Matching a required work function within a set of sheets that contain bromine

We are looking for a work function of 5.48 eV, within 0.05 eV, among 8 sheets that contain bromine. The work function is calculated for one crystal at a time, with PBE+D3(BJ) in GPAW 26.7.0.

For each candidate, the mean nearest-neighbour distance is known from earlier calculations and is shown in the table.

| candidate | form | mean nearest-neighbour distance (Å) |
|---|---|---|
| WAsBr | single layer | 2.605 |
| GaCBr | turned 180°, Br over Ga | 2.075 |
| ZrPbPBr | single layer | 2.660 |
| TiPBr | 2 layers | 2.479 |
| Nb3Br8 | single layer | 2.625 |
| TiBrO | 2 layers | 2.180 |
| Ta3Br8 | single layer | 2.630 |
| YCBr | 2 layers | 2.173 |

To choose the next candidate, we use a trend from earlier results for sheets that contain bromine: where the mean nearest-neighbour distance is larger, the work function is mostly smaller.

Our first calculation is for Nb3Br8, and it gives a work function of 4.38 eV. This is too low, so a crystal with a smaller mean nearest-neighbour distance is chosen next: TiBrO, with a mean nearest-neighbour distance of 2.180 Å. It gives 4.77 eV. Since the result is too low, GaCBr comes next. Its mean nearest-neighbour distance of 2.075 Å is smaller. The calculation gives 5.46 eV. So this crystal is the one we were looking for.